The question is which of 11 films that contain indium has a band gap of 0.217 eV, within 0.030 eV. The band gap is calculated with PBE in the unnamed plane-wave code, one candidate at a time. The mean nearest-neighbour distance of each candidate is known from earlier calculations and is listed in the following table.

<table>
<tr><th>candidate</th><th>crystal structure</th><th>film</th><th>mean nearest-neighbour distance (Å)</th></tr>
<tr><td>In2Au(110)</td><td>antifluorite</td><td>9.5 Å</td><td>2.88</td></tr>
<tr><td>InBPN(11-20)</td><td>P3m1</td><td>5.1 Å</td><td>1.75</td></tr>
<tr><td>LaInPt(10-10)</td><td>P-62m</td><td>6.7 Å</td><td>2.89</td></tr>
<tr><td>In2Sn(110)</td><td>–</td><td>15 Å, Sn at the surface</td><td>3.33</td></tr>
<tr><td>In2Ni3Sb2(010)</td><td>Cm</td><td>4.1 Å</td><td>2.53</td></tr>
<tr><td>In3Cu5O4(100)</td><td>P2</td><td>9.0 Å</td><td>1.97</td></tr>
<tr><td>AlInBiAs(11-20)</td><td>R3m</td><td>6.7 Å</td><td>2.60</td></tr>
<tr><td>Al2InN3(11-20)</td><td>P3m1</td><td>8.1 Å</td><td>1.90</td></tr>
<tr><td>GaIn2As2N(100)</td><td>Imm2</td><td>5.9 Å</td><td>2.22</td></tr>
<tr><td>Al2Ga2InAs2P3(010)</td><td>Cm</td><td>6.0 Å</td><td>2.41</td></tr>
<tr><td>GaInAsN(11-20)</td><td>R3m</td><td>7.4 Å</td><td>2.18</td></tr>
</table>

Among films that contain indium, a larger mean nearest-neighbour distance has in earlier results mostly gone with a smaller band gap, which served as a guide in choosing the next candidate.

Starting with In2Sn(110), the calculation gives a band gap of 0.000 eV.

The result lies below the target, and the search moves to a smaller mean nearest-neighbour distance. For LaInPt(10-10) (2.89 Å) the calculation yields 0.000 eV.

Too low a value calls for a smaller mean nearest-neighbour distance, so AlInBiAs(11-20), with 2.60 Å, follows and gives 0.232 eV.

This crystal is therefore the one that was sought, and the search ended there.